Task: find the share of Zn replaced by Mg at which the lattice parameter a of Zn2SnO4 (spinel) reaches 8.615 Å, within 0.003 Å. Calculations use r2SCAN+D3(BJ)-ATM in the unnamed plane-wave code. Runs can only be made at the following settings: 0, 25, 50, 75 and 100 %.

The first run, at 0 %, gives 8.621 Å.

Setting 25 % was chosen next. The first run, at the end of the available range, had given a value above the target, which leaves only settings on one side. The run with 25 % gives 8.606 Å. The search stops here without a result inside the tolerance. The target, 8.615 Å, falls between the values from the neighbouring settings 0 % and 25 %. Setting 0 % gives the closest value, 8.621 Å. By linear interpolation, the target would be reached at about 10 %.